**KHf2BiO6 (Amm2): the pressure that gives the wanted mean nearest-neighbour distance**

For KHf2BiO6 (Amm2), the pressure giving a mean nearest-neighbour distance of 2.089 Å (within 0.003 Å) is determined by a series of PET-OMAD-S runs in UPET. Calculations are available for 0, 5, 10 and 15 GPa only.

The search is started at 5 GPa, which gives 2.109 Å. The result is too high, and pressure usually brings the atoms closer together. The next setting is therefore 10 GPa, for which 2.094 Å is obtained. The last step went the right way but not far enough, so 15 GPa, further on, is tried next. It gives 2.080 Å. No setting meets the target. The neighbouring settings 10 GPa and 15 GPa give results on either side of 2.089 Å, but neither lies within the tolerance. The closer of the two is 10 GPa, with 2.094 Å. Linear interpolation between them reaches the target at about 11.8 GPa.